The question is which strain along [1-100] under uniaxial stress brings the density of Ag2F (CdI2 type) to 8.992 g/cm³, within 0.007 g/cm³. Calculations with PBEsol in the unnamed code answer it. The set of possible settings is limited to -1, 0, +1 and +2 %.

First setting: 0 %. Result: 9.041 g/cm³. The value so far is too high. It is known that stretching a crystal usually lowers its density. This points to +2 %. The run there gave 8.978 g/cm³.

The target is bracketed by 0 % and +2 %. The setting +1 % sits between them and gives 9.011 g/cm³. The results for +1 % and +2 % straddle 8.992 g/cm³. These settings are neighbours. Neither result is close enough. +2 % gives the nearest value, 8.978 g/cm³. A straight line between the two results meets the target near +1.6 %.